We want to find the pressure at which Si5Sn7 (P3m1) attains a density of 4.66 g/cm³, to within 0.01 g/cm³. This is done with a series of calculations using PBE in SIESTA 5.4.2. The settings available for the runs are limited to 0, 0.5, 1 and 1.5 GPa.

The first run, at 1 GPa, gives 4.62 g/cm³. The result up to this point is too low. It is known that pressure raises the density, so the setting has to be shifted accordingly, and with 1.5 GPa the calculation gives 4.67 g/cm³. This meets the target of 4.66 g/cm³ within the tolerance, and so the search is finished. An interpolation between the runs places the setting for exactly 4.66 g/cm³ at about 1.400 GPa.